## Screening films with (110) faces that contain arsenic for a chosen value of the electron affinity

To find which of 12 films with (110) faces that contain arsenic reaches an electron affinity of 3.624 eV within 0.040 eV, the candidates are calculated one by one with PBEsol in VASP 6.6.1.

For each candidate, the mean nearest-neighbour distance is already known from earlier calculations and is given in the following table.

| candidate | crystal structure | film | mean nearest-neighbour distance (Å) |
|---|---|---|---|
| MgSiAs2(110) | I-42d | 10.5 Å | 2.392 |
| CdSnAs2(110) | I-42d | 4.3 Å | 2.560 |
| Cd2As2O7(110) | C2/m | 5.5 Å | 1.800 |
| BAs(110) | zinc blende | 10.1 Å | 2.037 |
| Ga2AsP(110) | – | 8 Å, P at the surface | 2.378 |
| In2AsN(110) | – | 9 Å, N at the surface | 2.292 |
| Ga2AsN(110) | – | 8 Å, N at the surface | 2.095 |
| Ti2Rh2AsP(110) | – | 8 Å, P at the surface | 2.421 |
| Al5As2P3(110) | – | 10 Å, As at the surface | 2.361 |
| InAs(110) | zinc blende | 4.3 Å | 2.587 |
| BeSiAs2(110) | I-42d | 3.8 Å | 2.232 |
| ZnNiAs2Te2(110) | Pmn2_1 | 8.2 Å | 2.448 |

Within films with (110) faces that contain arsenic, earlier results show that the electron affinity is mostly smaller where the mean nearest-neighbour distance is larger. This tendency guides the selection.

A first calculation for MgSiAs2(110) yields 4.307 eV. Next comes InAs(110), chosen for its larger mean nearest-neighbour distance of 2.587 Å because the last result was too high, and it yields 3.603 eV. This crystal is therefore the one that was sought.